### Dependence of the mean nearest-neighbour distance of ZrTiC2 (P4/mmm) on thickness of a film with (110) faces

At what thickness of a film with (110) faces does the mean nearest-neighbour distance of ZrTiC2 (P4/mmm) reach 2.1833 Å within 0.0010 Å? Runs with PET-OMAD-S in UPET settle this. Calculations are available only at 6.8, 11.4, 15.9 and 20.5 Å, so the answer must be chosen from these settings.

The search begins at 11.4 Å with a value of 2.1871 Å. This is too high, and one run does not show which way to go, so a second run follows at 6.8 Å. It gives 2.1835 Å. The target of 2.1833 Å is thereby reached within the tolerance, after two runs in total.